## Target basal-plane Drude plasma energy among crystals of two elements

The aim is to find, among 12 crystals of two elements, a crystal whose basal-plane Drude plasma energy is 5.2 eV within 0.1 eV. Each candidate is calculated in turn with PBE+D3(BJ) in GPAW.

For each candidate, the Fermi velocity has been calculated before. These values are summarised in the table that follows.

```
candidate	mean Fermi velocity (×10⁵ m/s)
TiTe2 (CdI2 type)	4.6
NbS2 (CdI2 type)	4.8
NiS (P4/nmm)	3.4
LaI2 (I4/mmm)	4.4
PdTe2 (CdI2 type)	6.8
NbTe2 (R3m)	2.5
ZrTe2 (CdI2 type)	5.3
PtTe2 (CdI2 type)	6.0
HfTe2 (CdI2 type)	5.2
IrTe2 (CdI2 type)	6.1
TiSe2 (CdI2 type)	4.2
NbSe2 (R3m)	2.6
```

Among crystals of two elements, a higher Fermi velocity mostly goes with a higher basal-plane Drude plasma energy. This is known from earlier results. We use it to choose the next candidate.

The first calculation, for ZrTe2, gives 3.6 eV. Since the value is too low, PdTe2 is taken next for its higher Fermi velocity of 6.8 ×10⁵ m/s. The result is 6.1 eV. A straight line through the last two results puts the target at a Fermi velocity of about 6.3 ×10⁵ m/s. Of the remaining candidates, IrTe2 comes nearest, with 6.1 ×10⁵ m/s. It gives 5.7 eV. Since the value is too high, PtTe2 is taken next for its lower Fermi velocity of 6.0 ×10⁵ m/s. The result is 5.2 eV. The crystal therefore meets the target. No further candidates were examined.